**A crystal with a set formation energy among crystals that contain strontium**

Goal: find among 10 crystals that contain strontium one with a formation energy of -0.74 eV/atom within 0.10 eV/atom. Candidates are calculated one after another using PBEsol in VASP. The volume per atom of each candidate is known from earlier calculations. The table below lists them.

| candidate | structure | volume per atom (Å³) |
|---|---|---|
| SrHfS3 | cubic perovskite | 23.71 |
| KSr2AsBr2 | P-6m2 | 33.25 |
| SrHfO3 | R-3c | 13.47 |
| SrMg2AlIn | I4mm | 26.21 |
| BaSrTiSnO6 | F-43m | 13.00 |
| Sr2TaAlTe6 | C2/m | 30.90 |
| Sr3Al2Si2 | Immm | 27.11 |
| SrScSi4 | I-4m2 | 19.61 |
| Sr3HfGeO7 | I4mm | 13.42 |
| SrTi2PbO6 | P-6m2 | 13.22 |

Known trend for crystals that contain strontium: volume per atom and formation energy mostly rise together. The choice of candidates follows this.

The search starts with SrHfS3, which gives -1.73 eV/atom.

That is too low. Next comes a crystal with a larger volume per atom: Sr2TaAlTe6, at 30.90 Å³. It gives -0.67 eV/atom.

This is the crystal the search was for. The search ends.